**Setting the mean nearest-neighbour distance of Zr4GeSb7 (Pm) through the biaxial strain in the (001) plane**

The goal is a mean nearest-neighbour distance of 2.944 Å for Zr4GeSb7 (Pm), within 0.002 Å. We look for the biaxial strain in the (001) plane that gives it. The runs use PET-MAD-S 1.6 in UPET. Nothing between the listed points is computed. The available settings are -1.6, -0.8, 0, +0.8 and +1.6 %.

First try: +0.8 %. That gives 2.951 Å.

Right now we are too high. From physics, stretching a crystal usually moves its atoms apart. So the next run should use 0 %. That run gives 2.943 Å.

That result falls inside the tolerance. The search ends here, with two runs in total.

If we interpolate between the runs, we get about +0.100 % for exactly 2.944 Å.